### Strain along [11-20] under uniaxial stress and the minimum direct gap of Mg2ZrTiS6 (R3)

We look for the strain along [11-20] under uniaxial stress that brings the minimum direct gap of Mg2ZrTiS6 (R3) to 2.363 eV (tolerance 0.001 eV), calculating with GLLB-SC in GPAW. The crystal structures were relaxed beforehand with PBE. Runs are restricted to -3, -2, -1 and 0 %, and no other settings can be requested.

Starting at 0 %, the result is 2.365 eV.

−1 % is tried next and gives 2.363 eV. It was the only direction left, because the first run used an extreme setting and its value was too high. With this result inside the tolerance, the search is complete.